# Target Young's modulus of KCl (rock salt) and the corresponding share of Cl replaced by I

The aim is to establish, by r2SCAN calculations in the unnamed plane-wave code, the share of Cl replaced by I at which the Young's modulus of KCl (rock salt) equals 16.77 GPa to within 0.50 GPa. The settings that can be calculated are 0, 25, 50, 75 and 100 %. Values in between cannot be run.

At 25 % the result is 22.43 GPa. The result exceeds the target, but one run cannot show the trend. A second run at 0 % gives 26.42 GPa. A straight line through the last two runs reaches the target at about 60 %. The nearest available setting is 50 %, which gives 19.85 GPa. On a linear estimate the target lies at roughly 73 %, so the next run was at 75 %. It gives 18.18 GPa. A straight line through the last two runs suggests 96 %. The nearest setting that can be used is 100 %, giving 16.92 GPa. This is within tolerance of the target, so the search ends after five runs.